Sc2Al3InN6 (Amm2): matching a target density by adjusting the biaxial strain in the (001) plane

Using VASP 6.6.1 with PBE, we search for the biaxial strain in the (001) plane at which Sc2Al3InN6 (Amm2) has a density of 4.800 g/cm³, to within 0.010 g/cm³. Runs can be done at -2, -1, 0, +1 and +2 %, but not at any setting in between or beyond.

The search begins at 0 %, with a result of 4.905 g/cm³. The value we have is too high, and we know that stretching a crystal usually lowers its density. That points us to +1 %. This run gives 4.851 g/cm³. From a straight line through the two latest results, the target should be reached at about +1.9 %. Running at +2 %, the nearest option, gives 4.794 g/cm³. That is close enough to the target of 4.800 g/cm³, so the search ends after three runs.